Finding a wanted elastic constant C33 among crystals of four elements

In this section I look among 15 crystals of four elements for one whose elastic constant C33 is 50.18 GPa, to within 10.00 GPa. Each candidate was calculated in turn with SevenNet-0, using SevenNet. The table below gives the volume per atom for each candidate, as obtained in earlier calculations.

| candidate | volume per atom (Å³) |
|---|---|
| AlGa2In2As5 (R3m) | 26.1 |
| ZrTi2NbN4 (P4/mmm) | 10.8 |
| TiCo3Rh3W (P-4m2) | 13.2 |
| Sc2AlInN4 (P4/mmm) | 11.3 |
| Ba2NbInO6 (P4/mmm) | 15.0 |
| Si4Ge2SnC3 (R3m) | 15.4 |
| ZnAlGaSe4 (I-4) | 25.0 |
| NbAlMoC (P-6m2) | 14.2 |
| CoNiRu2Si8 (R-3m) | 14.2 |
| AlInSbN (R3m) | 22.0 |
| KLaZr2O6 (P4/mmm) | 14.6 |
| Ti2GaCuO6 (R3) | 10.6 |
| BaIn2AuGe (I4mm) | 27.0 |
| GaIn2BiO6 (R3) | 13.3 |
| Si3GeSn2C4 (P3m1) | 14.5 |

For crystals of four elements, previous results indicate that the elastic constant C33 is mostly lower when the volume per atom is larger. This tells me which candidate to take next. A first calculation, for CoNiRu2Si8, gives 203.44 GPa. Since the value exceeds the target, the next candidate should have a larger volume per atom. I chose ZnAlGaSe4 (25.0 Å³) and obtained 55.94 GPa. This crystal is the one sought, and two runs were enough to find it.